The 15 candidates are crystals that contain magnesium, and the aim is a band gap of 3.28 eV within 0.10 eV. Calculations use HSE06 in VASP, one candidate per run. Structures were relaxed beforehand with LDA, not with the method used here.

Known in advance for all candidates is the mean atomic mass, given in the following table.

```
candidate           structure  mean atomic mass (u)
MgCdHgTe3                Imm2                120.02
Mg3Zn5S8                   Pm                 41.02
MgZn3Cd2O6               P3m1                 45.10
MgZnGe2O6                  R3                 33.09
MgZnSe2                  P3m1                 61.91
MgTiO3                 I4/mcm                 24.03
RbMgF3       cubic perovskite                 33.35
MgZnCdTe3                Imm2                 97.48
MgCdSeS                   R3m                 61.94
MgCdS2                   P3m1                 50.21
Mg3Cd5S8                   Pm                 55.72
Mg2Zn3CdSe6              P31m                 69.25
Mg2CdHg2Te5             I-4m2                120.02
Mg4Se3S                   R3m                 45.77
MgO                  P4_2/mnm                 20.15
```

Among crystals that contain magnesium, a higher mean atomic mass has mostly gone with a smaller band gap in earlier results. The choice is guided by this.

The search starts with Mg2Zn3CdSe6, for which a band gap of 2.68 eV is obtained. Below target, so the next candidate has a lower mean atomic mass: MgZnSe2 at 61.91 u, giving 2.94 eV. Linear estimate: a mean atomic mass of about 52.31 u. Nearest remaining candidate: MgCdS2, at 50.21 u. Result: 3.22 eV. With this, a crystal matching the target of 3.28 eV is identified. The search ends here.